### Search for a target shear modulus among crystals that contain tantalum

We looked for a shear modulus of 67.4 GPa, within 5.0 GPa, among 12 crystals that contain tantalum. One candidate at a time was calculated with PET-MAD-S 1.6 in UPET.

The table below lists the mean nearest-neighbour distance of each candidate, taken from earlier calculations.

```
candidate           mean nearest-neighbour distance (Å)
TaMoAs2 (P2_1/m)                                  2.549
Ta2NbWC4 (R3m)                                    2.208
Sr2Ta2GaIr4 (C2/m)                                2.670
TiTa2MoSi8 (Pmm2)                                 2.500
TaNbB2 (P4/mmm)                                   2.308
Hf2TaC3 (P-3m1)                                   2.272
LiTaNCl (P-6m2)                                   2.264
Ta4CN (P-3)                                       2.161
TaNb5P6 (Cm)                                      2.539
HfTi2TaN4 (Pmm2)                                  2.160
SrTaNO2 (I4/mcm)                                  2.146
Ta2NbN3 (P-6)                                     2.073
```

In earlier results for crystals that contain tantalum, crystals whose mean nearest-neighbour distance is larger mostly have a lower shear modulus. We rely on this trend when selecting candidates.

1. TaNb5P6 was calculated first and gave a shear modulus of 98.4 GPa.
2. Since the value was above the target, we chose a crystal with a larger mean nearest-neighbour distance. The choice was Sr2Ta2GaIr4, at 2.670 Å, which gave 39.2 GPa.
3. From the last two results, a linear estimate puts the target at a mean nearest-neighbour distance of roughly 2.608 Å. Among those left, TaMoAs2 is nearest with 2.549 Å. It yielded 66.8 GPa.

It is therefore the crystal that was looked for. The search required three runs.